Zr3Hf2O10 (R-3m): tuning the volume per atom through the biaxial strain in the (0001) plane

The question is this. At which biaxial strain in the (0001) plane does the volume per atom of Zr3Hf2O10 (R-3m) reach 11.27 Å³, within 0.01 Å³? Calculations with SevenNet-l3i5 in SevenNet will answer it. Calculations are available only at the following settings: 0, +1, +2 and +3 %.

A first calculation at 0 % yields 11.19 Å³. So far the result is too low. It is known that stretching a crystal usually gives it more volume. The search therefore moves to +1 %. The value there is 11.27 Å³. This lies within the tolerance of the target, so the search ends.